Calculations with LDA in CP2K 2026.2 are made for one candidate at a time to find which of 13 crystals that contain gallium has an effective hole mass of 0.73 mₑ to within 0.02 mₑ.

Table of minimum direct gaps for all candidates, taken from earlier calculations:

| candidate | structure | minimum direct gap (eV) |
|---|---|---|
| AlGa2Sb3 | Imm2 | 0.59 |
| Ga3AlN4 | Cm | 2.52 |
| Al2Ga3As5 | R3m | 0.84 |
| Al2GaInSb4 | Cm | 0.47 |
| Al3GaO6 | Cm | 3.97 |
| GaB2PN2 | P3m1 | 1.43 |
| Al2GaBN4 | Pmm2 | 3.00 |
| GaSe | P-6m2 | 0.73 |
| Ga3BP4 | R3m | 0.80 |
| GaInN2 | Pmc2_1 | 0.56 |
| Al2GaInN4 | Pm | 1.79 |
| GaBN2 | R3m | 3.50 |
| Al2GaAs3 | P3m1 | 1.14 |

The choice of candidates follows a trend seen earlier for crystals that contain gallium. Where the minimum direct gap is larger, the effective hole mass is mostly larger as well.

Run 1: GaSe, 0.19 mₑ. Since the result is below target, GaB2PN2 is chosen for its larger minimum direct gap of 1.43 eV. It gives 0.38 mₑ. Linear estimate from the last two points: minimum direct gap about 2.72 eV. The closest remaining candidate is Ga3AlN4, at 2.52 eV, which yields 0.51 mₑ. The result is too low. Al2GaBN4, with a larger minimum direct gap (3.00 eV), follows and gives 0.73 mₑ. This crystal meets the target, and no further candidates need to be checked.